## Finding the strain along [1-100] under uniaxial stress that gives HfSeS (P3m1) a chosen density

The question now is at which strain along [1-100] under uniaxial stress the density of HfSeS (P3m1) reaches 7.25 g/cm³, to within 0.01 g/cm³. I answer it with LDA calculations in GPAW. Keep in mind that the only settings I am able to compute are -1.5, -0.75, 0, +0.75 and +1.5 %.

My first calculation is at 0 %. It gives 7.32 g/cm³. So far the result is too high, and I know that stretching a crystal usually lowers its density. That points me to +1.5 %. It gives 7.25 g/cm³. The result lies within the tolerance of the target, so I am done after two runs.